### Finding a target estimated Vickers hardness among crystals that contain indium

Among 11 crystals that contain indium, we want one whose estimated Vickers hardness is 13.48 GPa, within 0.10 GPa. The estimated Vickers hardness is calculated for each candidate in turn, with PET-OMat-S+D3(BJ) in UPET. Earlier calculations give the following formation energy for each candidate.

| candidate | formation energy (eV/atom) |
|---|---|
| In3AsP2 (Pmm2) | -0.175 |
| InBSbP (R3m) | 0.120 |
| Al2In2SbAsP2 (Pm) | -0.214 |
| Ga2In3P5 (C2) | -0.267 |
| Al2GaInSbAsP2 (Cm) | -0.235 |
| Ga3InN4 (P-4m2) | -0.439 |
| Ga4InSbAs4 (R3m) | -0.196 |
| In4As3P (R3m) | -0.166 |
| AlGaInSb3 (Pm) | -0.046 |
| AlGaIn2Sb3As (Amm2) | -0.082 |
| AlIn4AsP4 (Cm) | -0.246 |

Earlier results for crystals that contain indium show that a higher formation energy mostly goes with a lower estimated Vickers hardness. We use that to guide the choice. First up is AlGaInSb3, with an estimated Vickers hardness of 3.60 GPa. We fell short, so the next pick has a lower formation energy. That is Ga2In3P5, with -0.267 eV/atom, giving 5.62 GPa. That is too low, so we move to a crystal with a lower formation energy: Ga3InN4, at -0.439 eV/atom. It gives 13.47 GPa. This is the crystal we were looking for, so the search stops after three runs.